At which biaxial strain in the (0001) plane does the mean nearest-neighbour distance of Al2PN (R3m) come to 1.999 Å, within 0.002 Å? This is answered with calculations in SIESTA, using LDA. We can run calculations at the following settings only: -3, -1.5, 0, +1.5 and +3 %.

We begin with a run at 0 %. This gives 2.017 Å.

The current value is too high. From physics, stretching a crystal usually moves its atoms apart. The search therefore moves to −3 %. This run gives 2.000 Å.

This is within the tolerance of the target. The search stops here.